For AlCuO2 (P6_3/mmc), the pressure required to bring the lattice parameter c to 11.41 Å, within 0.01 Å, was established by a series of SevenNet-0 calculations with SevenNet. Runs can be performed only at the settings 0, 5, 10 and 15 GPa, and no intermediate values are accessible.

The first calculation, performed at 15 GPa, yielded 11.28 Å.

The value obtained so far was too low. Since pressure usually shortens the lattice parameters, the search moved to 10 GPa, which gave 11.32 Å.

A linear estimate from the previous two runs suggests -1.2 GPa. Accordingly, 0 GPa was chosen as the nearest available setting, yielding 11.41 Å.

This is within the tolerance, and the search was therefore ended.